**Target lattice parameter a for AlP (zinc blende): search over share of P replaced by Br**

At which share of P replaced by Br does the lattice parameter a of AlP (zinc blende) reach 5.580 Å, within 0.004 Å? Calculations with BEEF-vdW in VASP answer this. Runs are possible only at 0, 3.7, 6.25 and 12.5 %.

At 0 %, the first calculation gives 5.504 Å. The first run was made at an end of the range, and its value falls short of the target. This leaves settings on one side only, and 6.25 %, run next, gives 5.528 Å.

The last step went the right way but not far enough, so the next run is at 12.5 %, further on. It gives 5.578 Å. That is close enough to 5.580 Å, and no further runs are made.